Goal: a lattice parameter a of 5.6123 Å, within 0.0200 Å, among 9 crystals of space group R3 that contain oxygen. Candidates are run singly with PBE in SIESTA. Candidates and their mean atomic mass, known beforehand:

| candidate | mean atomic mass (u) |
|---|---|
| NaLiMgC2O6 | 15.8 |
| TiZn2SnO6 | 39.3 |
| Hf2ZnHgO6 | 71.9 |
| ScAl2BiO6 | 40.4 |
| AlBi3O6 | 75.0 |
| Mg2TiSnO6 | 31.1 |
| ScAlGa2O6 | 30.7 |
| YAlIn2O6 | 44.2 |
| Y3AlO6 | 39.0 |

The choice is guided by earlier results for crystals of space group R3 that contain oxygen: where the mean atomic mass is higher, the lattice parameter a is mostly larger as well.

Candidate one, TiZn2SnO6, yields 5.2759 Å.

The value is too low. Hf2ZnHgO6, whose mean atomic mass is higher at 71.9 u, gives 5.4989 Å.

AlBi3O6 follows, chosen for its higher mean atomic mass of 75.0 u. Result: 5.8654 Å.

The results and the guiding rule place the required mean atomic mass between 71.9 u and 75.0 u, for a target of 5.6123 Å. No remaining candidate has a mean atomic mass in that range, so the search ends here. The nearest value obtained was 5.4989 Å, for Hf2ZnHgO6.